### Finding the biaxial strain in the (111) plane that gives GaP (zinc blende) the right mean nearest-neighbour distance

This search looks for the biaxial strain in the (111) plane that brings the mean nearest-neighbour distance of GaP (zinc blende) to 2.3555 Å, to within 0.0004 Å, using LDA in GPAW 26.7.0. Because runs can only be performed at -0.8, 0, +0.8 and +1.6 %, the question comes down to choosing among these settings.

The search begins at 0 %, where the result is 2.3533 Å. So far the result is too low. Physics offers a guide here: stretching a crystal usually moves its atoms apart. Following that hint, the next run uses +0.8 % and yields 2.3547 Å.

Fitting a straight line to the last two points puts the target near +1.26 %. At +1.6 %, the nearest setting available, the result is 2.3558 Å. This result is close enough to the target of 2.3555 Å, and the search stops.